### A target Debye temperature among crystals that contain germanium

Among 12 crystals that contain germanium, a crystal with a Debye temperature of 448.4 K within 10.0 K is sought. The Debye temperature is calculated for one candidate at a time, with PET-MAD-S 1.6 in UPET.

Values of mean atomic mass, already known, are tabulated for the candidates below.

| candidate | structure | mean atomic mass (u) |
|---|---|---|
| Ge2SnN4 | Pm | 45.71 |
| VMoGe4 | Cmme | 72.90 |
| Mg2GeSnAs4 | I-4 | 67.45 |
| Si4Ge4SnC | Cm | 53.36 |
| Ge2Sn2Se3S | R-3m | 81.46 |
| Si11Ge | Cm | 31.80 |
| GeSnO4 | Cmmm | 42.56 |
| TiMoGe2 | P4mm | 72.27 |
| Si4Ge6SnPb | Pmm2 | 72.84 |
| Si5Ge4PbC2 | Cm | 55.18 |
| SiGe | wurtzite | 50.36 |
| TiW2MoGe8 | Pm | 91.04 |

For crystals that contain germanium, earlier results indicate that the Debye temperature is mostly lower where the mean atomic mass is higher. Candidates are chosen accordingly.

The Debye temperature of Si11Ge, taken first, comes out as 555.1 K. As the last value lies above the target, SiGe, with a higher mean atomic mass of 50.36 u, follows. It yields 421.4 K. By linear estimate, the target corresponds to a mean atomic mass of about 46.61 u. The next candidate is therefore Ge2SnN4, whose mean atomic mass is 45.71 u. It gives 450.9 K. The crystal sought is thereby found, and no further candidates are examined.